We have 13 crystals of space group P3m1 that contain nitrogen and want one with a density of states near the Fermi level of 0.45 states/eV per atom, allowing 0.01 states/eV per atom. Calculations with PBE in Quantum ESPRESSO are made for one candidate at a time. The volume per atom of each candidate is known from earlier calculations and is listed below.

| candidate | volume per atom (Å³) |
|---|---|
| Ti2Mo2CN3 | 10.094 |
| Ti2NbCN2 | 10.184 |
| AlInSb2N4 | 16.313 |
| In2SbN | 24.851 |
| Hf2TiCN2 | 11.340 |
| AlWN2 | 11.289 |
| In2AsN | 22.164 |
| ZnGeAsN | 17.279 |
| In3AsN2 | 19.962 |
| In2PN | 20.906 |
| ZrTaCN | 11.670 |
| Al2GaSbN4 | 12.777 |
| B2SbN | 12.186 |

To choose the next candidate, we use a trend seen in earlier results for crystals of space group P3m1 that contain nitrogen: where the volume per atom is larger, the density of states near the Fermi level is mostly lower. Starting with AlInSb2N4, we obtain 0.43 states/eV per atom. Since we are below the target, we choose a crystal with a smaller volume per atom. Al2GaSbN4, at 12.777 Å³, gives 0.44 states/eV per atom. We have found it: Al2GaSbN4, with 0.44 states/eV per atom, after two runs.